Adjustment of biaxial strain in the (001) plane to set the Fermi velocity of NbWMo (Fmm2)

The Fermi velocity of NbWMo (Fmm2) was to be brought to 7.897 ×10⁵ m/s, within 0.020 ×10⁵ m/s, by choice of the biaxial strain in the (001) plane. The runs used PBEsol in VASP. The set of settings was fixed in advance at 0, +1.2, +2.4 and +3.6 %, so runs could be made at these values only.

At 0 %, the first run gave 8.062 ×10⁵ m/s. After the first run at an extreme setting gave a value that was too high, the search was limited to settings on one side. The result for +2.4 % was 7.729 ×10⁵ m/s. A linear estimate from the last two runs put the target at about +1.2 %. The run was made at +1.2 %, the nearest available, and gave 7.911 ×10⁵ m/s. The value lay within the tolerance, which ended the search.